We have 11 single layers. We want one whose effective electron mass is 0.43 mₑ, give or take 0.01 mₑ. Candidates are calculated one by one with PBEsol in FLEUR MaX-R8.1. The geometries come from an earlier relaxation with PBE.

The table shows the band gap for every candidate, taken from earlier calculations.

| candidate | band gap (eV) |
|---|---|
| BiSbTe3 | 0.68 |
| MnCl2 | 1.72 |
| LaSnSbTe4 | 0.68 |
| SbI3 | 2.19 |
| In2SeS | 1.45 |
| PI3 | 2.02 |
| CdHgBr4 | 2.12 |
| ZrSe2 | 0.44 |
| CdCl2 | 3.79 |
| HfSe2 | 0.56 |
| CdF2 | 3.80 |

In single layers, band gap and effective electron mass mostly move together. Those with a larger band gap tend to have a larger effective electron mass. We choose with this in mind.

1. The first candidate is ZrSe2. Its effective electron mass comes out at 0.36 mₑ.
2. The value falls short. We choose BiSbTe3 next, since its band gap, 0.68 eV, is larger. It gives 0.09 mₑ.
3. The result for BiSbTe3 moved away from the target, against the rule of thumb. So the band gap is not all that counts. We carry on. A larger band gap should bring the value up. So we try PI3, at 2.02 eV. The result is 0.43 mₑ.

This is the crystal we were looking for.